## Progress on finding the biaxial strain in the (001) plane that gives ZrTiH2 (Pm) the wanted volume per atom

The question for this part of the work was at what biaxial strain in the (001) plane the volume per atom of ZrTiH2 (Pm) comes to 11.54 Å³, within 0.02 Å³. We answered it with PET-MAD-S 1.6 calculations in UPET. The calculations could only be carried out at -1.5, -0.75, 0, +0.75 and +1.5 %, so the answer has to be read from these settings.

At 0 %, the first calculation returned 11.50 Å³. The value obtained so far was too low, and since stretching a crystal usually gives it more volume, the search moved to +0.75 %, which gave 11.61 Å³. The settings 0 % and +0.75 % are neighbours, and the target of 11.54 Å³ lies between their results, yet both miss it by more than the tolerance allows. The closest result came from 0 %, at 11.50 Å³, and a linear interpolation suggests the target would be reached at about +0.27 %.